We look for the biaxial strain in the (100) plane at which Si2GeN4 (Pm) has a mean nearest-neighbour distance of 1.789 Å. A deviation of up to 0.001 Å is accepted. Each run is a GFN1-xTB calculation with tblite 0.8.0. Runs can be done at -1.2, 0, +1.2 and +2.4 % and nowhere else. Any answer has to come from one of these settings.

The search begins at +2.4 %, with a result of 1.793 Å. The last result is too high. The relevant physics is that stretching a crystal usually moves its atoms apart. +1.2 % lies on the side this suggests. Its result is 1.789 Å. The result falls within the tolerance. The search is done, with two runs in total.